Searching among point defects in crystals that contain indium for a given substitution energy

The search looks among 10 point defects in crystals that contain indium for one with a substitution energy of 1.13 eV, to within 0.20 eV. Candidates are calculated one after the other with PET-OMat-S+D3(BJ) in UPET. Earlier calculations give the change in volume per atom of each candidate, as listed below.

\begin{tabular}{lrrr}
\hline
candidate & crystal structure & defect & change in volume (\%) \\
\hline
Al2InN3 & P3m1 & Cd-doped, cell of 36 atoms & 2.8 \\
Al2GaIn3N6 & Cm & S-doped, cell of 48 atoms & 2.1 \\
In5BP2N4 & P3m1 & Sn-doped, cell of 36 atoms & 0.4 \\
Al2Ga3In3As8 & P3m1 & Si-doped, cell of 48 atoms & -0.1 \\
In6SbAs2P3 & P3m1 & S-doped, cell of 36 atoms & 0.0 \\
MgAlInO4 & R3m & Sn-doped, cell of 28 atoms & 4.5 \\
GaIn2AsP2 & Cm & Pb-doped, cell of 36 atoms & 0.9 \\
InAlN2 & P3m1 & Cd-doped, cell of 36 atoms & 2.7 \\
Li2AlInS4 & I-4 & Ga-doped, cell of 32 atoms & -1.6 \\
AlGa2InAs4 & R3m & Zn-doped, cell of 48 atoms & -0.2 \\
\hline
\end{tabular}

Among point defects in crystals that contain indium, a larger change in volume per atom has mostly gone with a higher substitution energy in earlier results, and the search uses this as a guide.

The calculation for Cd-doped InAlN2, the first candidate, gives 4.10 eV.

To bring the value down, a crystal with a smaller change in volume per atom is chosen: Si-doped Al2Ga3In3As8, at -0.1 %. It gives 1.03 eV.

With this result the target is met, and the search among the crystals is complete.